For AlAs (zinc blende), the aim is an electronic permittivity of 9.62, within 0.01. The question is what biaxial strain in the (001) plane gets there, and PBEsol calculations in VASP answer it. Here the choice is restricted: a run can be set up at 0, +0.75, +1.5 and +2.25 %, but nowhere else.

A first calculation is made at +2.25 %. It returns 9.78. With the first run at a limit of the range and its value too high, the remaining candidates all lie on one side. Trying +0.75 % next gives 9.62. That is within the tolerance, so the search ends after two runs.